## Picking one of the crystals that contain cadmium by its transverse speed of sound

Our question: which of 12 crystals that contain cadmium has a transverse speed of sound of 3.067 km/s, within 0.050 km/s? We calculate the transverse speed of sound for one candidate at a time, with MACE-MPA-0 in MACE.

We already know the volume per atom of every candidate from earlier calculations. Here they are.

```
candidate              volume per atom (Å³)
ZnBeCdS3 (P3m1)                      20.092
Zn3CdO4 (R3m)                        13.461
Zn2Be3CdTe3Se3 (P31m)                24.265
V2MnCdO7 (C2)                        14.223
MgGa4CdO8 (F-43m)                    11.347
CdCu2SiTe3Se (Cm)                    27.539
MgZn3Cd2O6 (Cm)                      13.747
GaInCdS4 (P222)                      25.317
HfCd4SnO8 (P2/m)                     13.290
Cd2GeSnAsP3 (Pc)                     25.821
HfTiCd2O6 (R3)                       13.167
MgTi2CdO6 (R3)                       11.259
```

Among crystals that contain cadmium, a larger volume per atom mostly goes with a lower transverse speed of sound. This guides our choice. We start with GaInCdS4. The result is 2.133 km/s. Since the value is too low, a crystal with a smaller volume per atom is chosen next. This is HfCd4SnO8, with 13.290 Å³, and it gives 2.360 km/s. To bring the value up, the next candidate has a smaller volume per atom: MgTi2CdO6 (11.259 Å³). The result is 3.434 km/s. A linear estimate gives a volume per atom of about 11.953 Å³. We choose MgGa4CdO8, whose volume per atom of 11.347 Å³ is the closest remaining. The calculation gives 3.307 km/s. Since the value exceeds the target, the next candidate should have a larger volume per atom. This is HfTiCd2O6, at 13.167 Å³, which yields 2.420 km/s. After five runs, the search stops here. The results so far and the search rule point to a volume per atom between 11.347 Å³ and 13.167 Å³. None of the untried candidates has a value in that range. The closest result was that of MgGa4CdO8, at 3.307 km/s.